The task is to find the pressure at which GePb5C4 (P3m1) has a density of 9.35 g/cm³, allowing a deviation of 0.02 g/cm³. To do so, we perform calculations with r2SCAN in VASP. The calculations can be carried out only at the following settings: 0, 1, 2 and 3 GPa.

Our starting point is 0 GPa, which gives 9.12 g/cm³. The current value is too low. From physics we expect the following: pressure raises the density. Following this, we continue with 2 GPa and obtain 9.35 g/cm³. This is within the tolerance of the target, so the search ends here after two runs.